Question: which of 8 films with (110) faces has an electron affinity of 4.81 eV, within 0.04 eV? Electron affinity was calculated one candidate at a time with PBEsol in GPAW.

The table lists the mean nearest-neighbour distance for each candidate, from previous calculations.

| candidate | crystal structure | film | mean nearest-neighbour distance (Å) |
|---|---|---|---|
| InSb(110) | zinc blende | 13.9 Å | 2.80 |
| SnS(110) | rock salt | 12.2 Å | 2.65 |
| GaSb(110) | zinc blende | 4.3 Å | 2.61 |
| InN(110) | zinc blende | 8.8 Å | 2.11 |
| Ga2Cu2Te3S(110) | – | 8 Å, S at the surface | 2.41 |
| Cs2RbI3(110) | I4/mmm | 11.3 Å | 3.69 |
| MgGeAs2(110) | I-42d | 6.3 Å | 2.45 |
| GaCuSe2(110) | I-42d | 3.9 Å | 2.35 |

The choice is guided by earlier results for films with (110) faces, where a larger mean nearest-neighbour distance mostly came with a smaller electron affinity.

First candidate: GaCuSe2(110), with an electron affinity of 3.73 eV. Since the value is too low, a smaller mean nearest-neighbour distance is needed. InN(110), with 2.11 Å, gives 4.80 eV. This crystal meets the target within the tolerance. Total: two runs.